The aim is to identify which of 11 crystals that contain tin has a transverse speed of sound of 2.2 km/s within 0.1 km/s. Candidates are calculated one after another with MACE-MPA-0 in MACE.

The following table lists the mean nearest-neighbour distance of every candidate, as known from earlier calculations.

\begin{tabular}{lrr}
\hline
candidate & structure & mean nearest-neighbour distance (Å) \\
\hline
Zr2SiSnO8 & I-4m2 & 1.8628 \\
SnPb3Te4 & Cmmm & 3.2466 \\
Hf2SnPb3O9 & P3m1 & 2.1365 \\
Ca4SnPbO8 & P2/m & 2.2208 \\
Be2GeSnSb4 & I-4 & 2.5381 \\
Hf2SnPbO6 & P4/mmm & 2.2442 \\
Si3Ge2Sn3C4 & Cm & 2.0806 \\
Na4TiSnO6 & C2 & 2.1301 \\
HfSn3Se8 & Cmmm & 2.7668 \\
Ge2SnPb & P-4m2 & 2.6879 \\
Sr3SnO & Pm-3m & 2.7941 \\
\hline
\end{tabular}

For crystals that contain tin, it is known from earlier results that a larger mean nearest-neighbour distance is mostly accompanied by a lower transverse speed of sound. This trend is used to select the next candidate.

As the first candidate, Hf2SnPbO6 is calculated, and its transverse speed of sound comes out as 2.9 km/s.

The last result exceeds the target. A candidate with a larger mean nearest-neighbour distance is therefore calculated: Be2GeSnSb4 (2.5381 Å), which yields 2.2 km/s.

This is within the tolerance around the target of 2.2 km/s, so this crystal is the one sought. The search is ended after two runs.